### Selection by density among crystals that contain germanium

Among 12 crystals that contain germanium, one with a density of 5.90 g/cm³, within 0.10 g/cm³, is sought. Candidates are calculated one at a time with rev-vdW-DF2 in VASP.

The table gives the mean atomic mass, already known, for every candidate.

| candidate | mean atomic mass (u) |
|---|---|
| Cd3GeO4 (Cm) | 59.23 |
| MgGe2Sn3O6 (P4mm) | 51.81 |
| ScGeSbTe4 (R3m) | 107.11 |
| GeC11 (P-6m2) | 17.06 |
| Sc2Ge3S6 (R3m) | 45.47 |
| Ge7SnTeSe5S2 (Pm) | 75.86 |
| GeSe (rock salt) | 75.80 |
| Ge8Te3SeS4 (Cm) | 73.19 |
| GeSe2 (Pa-3) | 76.86 |
| GeSnSb4Te8 (R-3m) | 121.37 |
| SiGe5Sn4 (Imm2) | 86.61 |
| MgGeCS (Pmm2) | 35.25 |

For crystals that contain germanium, earlier results link a higher mean atomic mass mostly to a higher density. The search uses this to choose candidates. Starting with Ge7SnTeSe5S2 gives 5.27 g/cm³. The result is too low, so SiGe5Sn4 follows, with a higher mean atomic mass of 86.61 u. It yields 5.11 g/cm³. The result for SiGe5Sn4 moved away from the target, against the rule of thumb, so mean atomic mass is not all that counts. The search goes on. To bring the value up, ScGeSbTe4 with a higher mean atomic mass (107.11 u) is calculated next: 5.93 g/cm³. The value falls inside the tolerance, so the search stops with this crystal.